## Screening crystals that contain manganese for a chosen volume per atom

I looked among 11 crystals that contain manganese for a volume per atom of 14.35 Å³, within 0.30 Å³. The volume per atom was calculated for one candidate after another, with r2SCAN in VASP. For all candidates, the mean atomic mass was known beforehand. It is listed here.

```
candidate           mean atomic mass (u)
MnSiO3 (R-3)                          26
Mn5Si3 (P6_3/mcm)                     45
Mn3Fe (Cu3Au type)                    55
TiMn2 (P6_3/mmc)                      53
Mn6NiIr (P-6m2)                       73
MnFeNi3Pt3 (P-4m2)                   109
MnSi2 (P4/mmm)                        37
Mn2Sb (P4/nmm)                        77
MnFeNi3Pd3 (P4mm)                     76
MnCrGa (I4mm)                         59
MnHgTe2 (Cm)                         128
```

Among crystals that contain manganese, earlier results show that those with a higher mean atomic mass mostly have a larger volume per atom. I used this to guide the choice.

My first calculation was for Mn2Sb. The result is 18.48 Å³.

The result lies above the target, so the next candidate was Mn3Fe, with a lower mean atomic mass of 55 u. Its result is 10.31 Å³.

Since the result is too low, the next candidate has a higher mean atomic mass. I chose Mn6NiIr (73 u), which gives 10.94 Å³.

That is too low, so I turned next to a crystal with a higher mean atomic mass: MnFeNi3Pd3, whose mean atomic mass is 76 u. It gives 12.89 Å³.

Outcome of the search: no crystal found. Judging from the results and the rule I followed, the mean atomic mass of the wanted crystal should lie between 76 u and 77 u, yet no remaining candidate has a value there. Closest result: MnFeNi3Pd3, 12.89 Å³.